# Finding a chosen minimum direct gap among crystals of space group I-4m2 that contain sulfur

Which of these 10 crystals of space group I-4m2 that contain sulfur has a minimum direct gap of 1.90 eV, within 0.05 eV? The minimum direct gap is calculated with PBEsol+D3 in SIESTA 5.4.2, one candidate at a time.

The table below lists the formation energy of each candidate, taken from earlier calculations.

| candidate | formation energy (eV/atom) |
|---|---|
| Cd2PbS3 | -0.62 |
| Cd5TeSe2S2 | -0.52 |
| Cd2HgSe2S | -0.47 |
| Cd2HgS3 | -0.66 |
| Zn3Te2S | -0.40 |
| Zn2HgSe2S | -0.51 |
| MgCd2S3 | -1.03 |
| Mg3Te2S | -1.02 |
| Mg2HgSe2S | -0.97 |
| Cd3Te2S | -0.37 |

As a guide, earlier results show that crystals of space group I-4m2 that contain sulfur with a higher formation energy mostly have a smaller minimum direct gap. The search starts with Mg2HgSe2S, which gives 1.27 eV. That is too low, so the next candidate has a lower formation energy: MgCd2S3, with -1.03 eV/atom. It gives 1.88 eV. That matches 1.90 eV within the tolerance, so this crystal is the one sought, found after two runs.